The question is which biaxial strain in the (0001) plane brings the in-plane stress of CuAu5Sn6 (P-3m1) to -2.64 GPa, within 0.30 GPa. It is answered with PBEsol in the unnamed code. Values are available at -1.6, -0.8, +0.8 and +1.6 %. Other settings have no entries.

Run 1 is at +1.6 %. The result is 2.49 GPa.

The current value is too high. The next setting is -0.8 %, because more stretching needs more tensile stress. The result is -1.33 GPa.

By a straight line through the last two points, the target lies at about -1.62 %. Nearest setting: -1.6 %. Result: -2.72 GPa.

This matches the target of -2.64 GPa within the tolerance. The search stops after three runs.

All runs from this search are listed below in the order they were made.

```
strain (%)  in-plane stress (GPa)
1.6                          2.49
-0.8                        -1.33
-1.6                        -2.72
```